# Tuning the volume per atom of LiMnO2 (Pmmn) by biaxial strain in the (010) plane

To find the biaxial strain in the (010) plane giving LiMnO2 (Pmmn) a volume per atom of 9.459 Å³ (tolerance 0.008 Å³), a series of PET-OMat-S+D3(BJ) calculations was run in UPET 0.3.1. Settings other than 0, +0.5, +1 and +1.5 % cannot be run.

The first run, at 0 %, gives 9.354 Å³.

Stretching a crystal usually gives it more volume, and the value so far is too low. The next run accordingly uses +1 % and yields 9.456 Å³.

The deviation from the target is within the tolerance, which ends the search.